**Which biaxial strain in the (001) plane gives Zr3TiO8 (I-42m) the wanted density**

This search looks for the biaxial strain in the (001) plane at which the density of Zr3TiO8 (I-42m) comes to 5.542 g/cm³, within 0.009 g/cm³, using r2SCAN in VASP. Only the settings -0.8, 0, +0.8 and +1.6 % are available for runs.

A first run at 0 % returns 5.607 g/cm³. The current result is too high, and stretching a crystal usually lowers its density. The next run therefore uses +1.6 % and yields 5.479 g/cm³. A straight line through the last two runs reaches the target at about +0.81 %. The nearest available setting is +0.8 %, which gives 5.541 g/cm³. This lies within the tolerance of the target, so the search ends here.